This page tracks a search through 12 crystals of space group Amm2 that contain oxygen for a longitudinal speed of sound of 5.314 km/s within 0.100 km/s, with each candidate calculated separately in MACE at the MACE-MPA-0 level. Below, each candidate is shown with its mean atomic mass, known beforehand.

```
candidate     mean atomic mass (u)
Be3CoO4                         19
ZrTi3N4O2                       32
BaSrTa2O6                       68
MgHf4ZnO10                      60
ZrTiPb2O6                       65
SnPbBi2Cl2O4                    88
BaSrZr2O6                       50
Li8TiSnO8                       19
Zn7CdO8                         44
CaTi2SnO6                       35
Sr2ZrSnO6                       48
Li8SiSnO8                       18
```

Among crystals of space group Amm2 that contain oxygen, a higher mean atomic mass has mostly gone together with a lower longitudinal speed of sound in earlier results. We use this to choose the next candidate.

1. A first calculation for Sr2ZrSnO6 gives a longitudinal speed of sound of 6.056 km/s.
2. The target lies below this value. The next crystal should have a higher mean atomic mass, and ZrTiPb2O6, at 65 u, is chosen. Its result is 3.689 km/s.
3. A linear estimate based on the last two results points to a mean atomic mass of about 53 u. Among the candidates still open, BaSrZr2O6 (50 u) is nearest, giving 6.538 km/s.
4. Fitting a straight line through the two most recent results gives a mean atomic mass of about 56 u, and the nearest remaining candidate, MgHf4ZnO10 at 60 u, yields 5.361 km/s.

With this result the search is complete, as this crystal is the one we set out to find.